# Crystals that contain copper: screening for a target density of states near the Fermi level

Among 16 crystals that contain copper, we look for a density of states near the Fermi level of 0.41 states/eV per atom within 0.02 states/eV per atom, running N12 calculations in VASP for one candidate at a time. Below, we list the mean atomic mass of each candidate, available before the search.

| candidate | structure | mean atomic mass (u) |
|---|---|---|
| Cu2HgSbS4 | I-42m | 72.2 |
| InNi2Cu | I4/mmm | 73.9 |
| InCuPd2 | I4/mmm | 97.8 |
| NiCuPdSn | Pmmm | 86.8 |
| Ti5Al4Cu | P4/mmm | 41.1 |
| Ni3CuSn2 | P6/mmm | 79.5 |
| InNiCuPd | Pmmm | 85.9 |
| Al4Ni5Cu | P4/mmm | 46.5 |
| Al4CuIr5 | P4/mmm | 113.3 |
| BeCu3Te4 | P-43m | 88.8 |
| BaCu3O4 | Cmmm | 49.0 |
| BeCu3O4 | P-43m | 33.0 |
| BeCu3S4 | P-43m | 41.0 |
| Cu3Pd | I4/mmm | 74.3 |
| NiCuPdSb | Pmmm | 87.6 |
| CdCu2PbTe4 | I-42m | 119.6 |

For crystals that contain copper, earlier results show that the density of states near the Fermi level mostly falls as the mean atomic mass rises, with a higher mean atomic mass giving a lower density of states near the Fermi level. This steers the search. First we calculate InCuPd2 and obtain 0.25 states/eV per atom. Too low. We therefore turn to Cu3Pd, whose mean atomic mass is lower at 74.3 u, and obtain 0.31 states/eV per atom. By linear estimate from the last two results, the target lies near a mean atomic mass of 35.1 u. The closest remaining candidate, BeCu3O4 at 33.0 u, gives 0.69 states/eV per atom. A linear estimate from the last two results suggests a mean atomic mass of roughly 63.4 u. The closest remaining candidate is Cu2HgSbS4, with 72.2 u, whose calculation yielded 0.42 states/eV per atom. This crystal meets the criterion, and the search closes.